Finding a crystal with a set band gap among crystals of space group Fm-3m that contain chlorine

Goal: find among 15 crystals of space group Fm-3m that contain chlorine a crystal whose band gap is 2.371 eV, within 0.200 eV. Each candidate was calculated separately with r2SCAN in VASP. The formation energy of each candidate was already known from earlier calculations and is listed below.

| candidate | formation energy (eV/atom) |
|---|---|
| Cs2LiLaCl6 | -2.459 |
| Na2PbClF6 | -1.832 |
| Rb2PbCl6 | -1.549 |
| K2WCl6 | -1.528 |
| LaCl3 | -2.421 |
| RbK2ScCl6 | -2.262 |
| K3ScCl6 | -2.290 |
| Rb2TiCl6 | -2.108 |
| Rb2SnCl6 | -1.742 |
| Cs2HfCl6 | -2.339 |
| Rb2WCl6 | -1.563 |
| K2TaCl6 | -1.844 |
| LuYCl6 | -2.510 |
| K3LaCl6 | -2.337 |
| Cs2AuSbCl6 | -1.375 |

Among crystals of space group Fm-3m that contain chlorine, a higher formation energy had mostly gone with a smaller band gap in earlier results, and we chose candidates accordingly.

A first calculation for K3ScCl6 gave 4.587 eV. This was too high, so a crystal with a higher formation energy came next: K2TaCl6, whose formation energy is -1.844 eV/atom. It gave 0.000 eV. Joining the last two results by a straight line gave a formation energy of about -2.075 eV/atom. We took Rb2TiCl6, the nearest remaining candidate at -2.108 eV/atom, and got 2.482 eV. It was within the tolerance, so this crystal was the one sought and the search stopped.